Locating a prescribed ionisation energy within films with (100) faces

Target: an ionisation energy of 5.714 eV, within 0.090 eV. Candidates: 12 films with (100) faces. Method: PBEsol in Quantum ESPRESSO, one candidate per run.

From earlier calculations, the band gap is known for each candidate. The values are:

| candidate | crystal structure | film | band gap (eV) |
|---|---|---|---|
| MgSiO3(100) | C2/m | 6.2 Å | 4.91 |
| Sc5InN6(100) | C2/m | 9.6 Å | 0.57 |
| BaTa2O6(100) | Pbam | 6.1 Å | 2.87 |
| CaLaAlO4(100) | I4mm | 5.6 Å | 2.18 |
| Li2SnO3(100) | Cmc2_1 | 5.0 Å | 2.51 |
| Si3Ge2C(100) | I-4m2 | 3.7 Å, H-capped | 0.96 |
| VZn2BAs4(100) | I-4 | 5.3 Å | 0.27 |
| Sn4PbSe5(100) | I4/mmm | 8.5 Å | 0.65 |
| Mg4ZnO5(100) | C2/m | 12.9 Å | 0.25 |
| Ga2AsP(100) | Pmn2_1 | 7.9 Å | 1.01 |
| RbAuS(100) | Cmcm | 16.5 Å | 1.82 |
| Pb2SeS(100) | P4/nmm | 4.3 Å | 1.61 |

For films with (100) faces, earlier results link a larger band gap to a higher ionisation energy in most cases. Candidates are chosen with this in mind. First, RbAuS(100) is calculated. Result: 4.236 eV. Since the value is below the target, the search moves to a larger band gap. BaTa2O6(100), at 2.87 eV, yields 5.704 eV. The search ends with this crystal.